We want the biaxial strain in the (0001) plane at which TiMoGe2 (P-6m2) has a density of 7.328 g/cm³, with a tolerance of 0.008 g/cm³. Each run is a PBE calculation in Quantum ESPRESSO 7.5. Only the following settings can be used in a run: 0, +0.8, +1.6 and +2.4 %.

The first run, at 0 %, gives 7.442 g/cm³.
At this point the result is too high. It is known that stretching a crystal usually lowers its density. Applying this, the next setting is +1.6 %, and the run gives 7.332 g/cm³.
This result is within the tolerance, and the search ends after two runs.